Locating the wanted minimum direct gap among crystals of four elements

Which of 15 crystals of four elements has a minimum direct gap of 1.586 eV, within 0.200 eV? Candidates are calculated one at a time with PBE in SIESTA. From earlier calculations, the candidates have the following values of formation energy:

| candidate | formation energy (eV/atom) |
|---|---|
| LiGaTeS (Aem2) | -0.7825 |
| ZnBe3Hg2Te6 (P3m1) | -0.1651 |
| CsRbZrCl6 (F-43m) | -2.2296 |
| SiGe2SnO8 (P3) | -1.5546 |
| Si2SnCO8 (Cmmm) | -1.2678 |
| ZnHgPb6Se8 (P2/m) | -0.5264 |
| Mg6TeSeS4 (P3m1) | -1.3267 |
| K2CuBr2Cl (P3m1) | -1.4567 |
| LiInTl2Cl6 (P-3m1) | -1.4697 |
| LuScTa2O8 (I-4) | -3.2407 |
| MgHg3SeS3 (Pm) | -0.5919 |
| LiZnAlF6 (P-31c) | -3.2045 |
| LaTa2AlO8 (P2) | -2.9975 |
| TaPb2BiO6 (Amm2) | -1.7779 |
| CuAg2Br2Cl (P3m1) | -0.4474 |

Within crystals of four elements, candidates with a higher formation energy have mostly shown a smaller minimum direct gap in earlier results, which directs the selection.

1. First, LiZnAlF6 is calculated. Its minimum direct gap is 5.965 eV.
2. This is too high, so the next candidate has a higher formation energy: MgHg3SeS3, with -0.5919 eV/atom. It gives 0.223 eV.
3. A straight line through the last two results puts the target at a formation energy of about -1.2121 eV/atom. Of the remaining candidates, Si2SnCO8 comes nearest (-1.2678 eV/atom) and gives 1.482 eV.

With this crystal the target 1.586 eV is met, and the search ends after three runs.